Finding the biaxial strain in the (001) plane that gives BiSbTe3 (P2_1/m) its target strain normal to the plane

Goal: find the biaxial strain in the (001) plane at which the strain normal to the plane of BiSbTe3 (P2_1/m) reaches 1.1 %, within 0.1 %. We run PBE+D3(BJ) calculations in GPAW. The setup allows runs at -1, -0.5, +0.5 and +1 % and at no other settings.

First run at +0.5 %: -0.6 %.

The current value is too low. Because a crystal that is stretched in a plane usually gets thinner across it, the search continues with -1 % and gets 1.1 %. That is within the tolerance. The search takes two runs in total.